For TaW2 (Fmmm), which strain along [100] under uniaxial stress gives a uniaxial stress of 6.9 GPa, within 0.7 GPa? I find out by running PBEsol calculations in VASP 6.6.1. For this exercise, runs are possible at -2, -1, +1 and +2 % only.

I start at +1 % and get 3.5 GPa.

The value so far is too low. Since more stretching needs more tensile stress, I know which side to search on, and I try +2 % next. It gives 6.7 GPa.

Close enough: the search finishes here, after two runs in total.